Finding the pressure at which GeSnTeS (P4/mmm) reaches a target density

Calculations with PET-MAD-S 1.6 in UPET are used to determine the pressure at which the density of GeSnTeS (P4/mmm) equals 5.868 g/cm³, within a tolerance of 0.030 g/cm³. Only the settings 0, 2, 4 and 8 GPa can be used in the calculations.

Starting at 0 GPa, the value comes out as 5.500 g/cm³.

It is known that pressure raises the density. With the present value too low, the search therefore continues with 4 GPa, and the result is 5.875 g/cm³.

With this value the target of 5.868 g/cm³ is met within the tolerance, and the search is finished.